This section traces a search for the strain along [001] under uniaxial stress at which the mean nearest-neighbour distance of Sr2Al5Ga3 (P2) equals 2.733 Å, within 0.001 Å, based on PBEsol calculations performed in GPAW. It should be kept in mind that the calculations were restricted to -3.6, -2.4, -1.2 and 0 %.

The search opens with a run at 0 %, which gives 2.744 Å. The current value is too high, and the physics offers a clear guide here: stretching a crystal usually moves its atoms apart. Following this, the search turns to -2.4 %, where the value is 2.723 Å. A linear estimate from the last two results places the target near -1.3 %. We therefore run at -1.2 %, the closest available setting, and obtain 2.733 Å. That result is close enough to the target, so no further runs are needed. In total the search took three runs.

The following table summarizes each of the runs described above, in order of execution.

```
strain (%)  mean nearest-neighbour distance (Å)
0                                         2.744
-2.4                                      2.723
-1.2                                      2.733
```